## Screening films that contain nitrogen for a wanted electron affinity

Here the search is over 12 films that contain nitrogen for an electron affinity of 2.78 eV, allowing 0.10 eV. The calculations are done one at a time with PBEsol in the unnamed code.

The band gap values below come from earlier calculations, one for each candidate.

| candidate | crystal structure | film | band gap (eV) |
|---|---|---|---|
| CdCN2(11-20) | R-3m | 12.3 Å | 2.179 |
| In6PN5(10-10) | P31m | 10.9 Å | 0.420 |
| Hf2N2O(100) | C2/m | 11.1 Å | 1.776 |
| Si2N2O(010) | – | 8 Å, N at the surface | 3.014 |
| SiGeSnN4(010) | P2_1/m | 7.8 Å | 0.292 |
| NaPN2(110) | I-42d | 8.8 Å | 2.942 |
| MgGa2SiN4(100) | I-42m | 11.4 Å | 0.187 |
| Sc2GaN3(100) | Cmc2_1 | 10.7 Å | 1.056 |
| Si6P2N4O3(010) | – | 8 Å, P at the surface | 1.402 |
| MgGeN2(11-20) | P3m1 | 9.6 Å | 0.836 |
| ScAlGaN3(11-20) | P3m1 | 4.8 Å | 1.396 |
| AlGa3In2N6(10-10) | P31m | 9.9 Å | 1.220 |

For films that contain nitrogen, earlier results show that those with a larger band gap mostly have a smaller electron affinity. That helps decide which candidate to try next.

The first candidate is SiGeSnN4(010), with an electron affinity of 5.45 eV.

That is too high, so the next candidate should have a larger band gap: CdCN2(11-20), with 2.179 eV. It gives 2.77 eV.

This crystal matches the target within tolerance, which ends the search.